### Determination of the biaxial strain in the (010) plane at which BaCa3O4 (C2/m) attains a prescribed band gap

The biaxial strain in the (010) plane at which the band gap of BaCa3O4 (C2/m) attains 4.637 eV, to within 0.005 eV, is to be determined. For this purpose, calculations are carried out with HSE06@PBE using GPAW. The structures used here had previously been relaxed with PBEsol. The settings open to calculation are restricted to -2.25, -1.5, -0.75 and 0 %.

The first run, at -1.5 %, gives 4.674 eV.

The result lies above the target, and one run does not indicate the direction of change. A second run is therefore made at 0 %, giving 4.734 eV.

From a straight line through the two most recent results, the target is expected at about -2.43 %. At -2.25 %, the closest setting available, 4.638 eV is obtained.

This value lies within the tolerance of the target, so the search is concluded after three runs.